We search 12 crystals that contain sulfur for one with a maximum zone-centre phonon frequency without LO shift of 346 cm⁻¹ to within 10 cm⁻¹. Candidates are calculated one after another using revPBE+D3(BJ) in CP2K.

The table below lists the mean nearest-neighbour distance of the candidates, as obtained in earlier calculations.

| candidate | structure | mean nearest-neighbour distance (Å) |
|---|---|---|
| As2S3 | C2/m | 2.39 |
| AuSbS2 | P4mm | 2.52 |
| As2Te2S | R3m | 2.72 |
| ZnS | wurtzite | 2.32 |
| Ag5PS4I2 | Amm2 | 2.38 |
| Ba2Ag2CS | P-6m2 | 2.70 |
| SiS2 | rutile | 2.23 |
| Ga2S3 | R-3c | 2.37 |
| InS | C2/m | 2.55 |
| CdHgSeS | R3m | 2.57 |
| Zn2Hg2SeS3 | P3m1 | 2.41 |
| Zn2Cd3SeS4 | R3m | 2.44 |

Among crystals that contain sulfur, a larger mean nearest-neighbour distance has mostly gone together with a lower maximum zone-centre phonon frequency without LO shift in earlier results, and the choice of candidates is guided by this.

1. A first calculation for Ag5PS4I2 yields 517 cm⁻¹.
2. The result lies above the target. Moving to a larger mean nearest-neighbour distance, we calculate Ba2Ag2CS (mean nearest-neighbour distance 2.70 Å) and find 244 cm⁻¹.
3. From the last two results, a linear estimate suggests a mean nearest-neighbour distance of about 2.58 Å. We therefore calculate CdHgSeS, whose mean nearest-neighbour distance of 2.57 Å is the closest left, and obtain 263 cm⁻¹.
4. Since the result is too low, the next candidate should have a smaller mean nearest-neighbour distance. We choose Zn2Hg2SeS3, with 2.41 Å, and obtain 334 cm⁻¹.
5. With the result below the target, we continue with As2S3, whose mean nearest-neighbour distance is smaller at 2.39 Å. It gives 345 cm⁻¹.

With 345 cm⁻¹, As2S3 meets the target, so five runs were needed in total.